For InAs (zinc blende), the share of As replaced by P was sought at which the mean nearest-neighbour distance equalled 2.6022 Å to within 0.0020 Å. The runs used GFN1-xTB in tblite. Calculations could be carried out only at 0, 25, 50, 75 and 100 %.

Starting at 0 %, the calculated value was 2.6354 Å. A value that was too high came from the first run, which had used the setting at the end of the range. The search therefore continued with 50 % on the only side left, and this run gave 2.5950 Å.

The target lay between the results at 0 % and 50 %, so the next run was made at 25 %, between the two. It gave 2.6020 Å. With the result within the tolerance around the target of 2.6022 Å, the search was complete after three runs.

For reference, the runs described above are listed below in the order in which they were made.

```
share replaced (%)  mean nearest-neighbour distance (Å)
0                                                2.6354
50                                               2.5950
25                                               2.6020
```